Search over biaxial strain in the (111) plane for a chosen minimum direct gap of InP (zinc blende)

The question is which biaxial strain in the (111) plane brings the minimum direct gap of InP (zinc blende) to 0.92 eV, within 0.01 eV. Each run uses G0W0@PBE in VASP. Before these calculations, each structure was relaxed with PBEsol. Available settings for runs: -0.75, 0, +0.75 and +1.5 %, and none in between.

A first calculation at 0 % yields 1.17 eV. This is above the target. To find the direction, a second run follows at +1.5 %, giving 0.92 eV. That meets the target of 0.92 eV within tolerance. The search stops here, after two runs.